The aim was a volume per atom of 8.099 Å³ for B6P (R-3m), to within 0.030 Å³, by adjusting the pressure. The calculations used PET-MAD-S 1.6 in UPET. No settings other than 0, 5, 10 and 15 GPa can be used for the runs.

At 0 GPa, the calculation gives 8.727 Å³. Because pressure lowers the volume per atom, and the current value is too high, the appropriate next step is 5 GPa. The run there gives 8.488 Å³. Linearly, the target would be reached at about 13.1 GPa. The nearest setting available is 15 GPa, and it yields 8.092 Å³. This meets the target within the tolerance. The search is complete after three runs.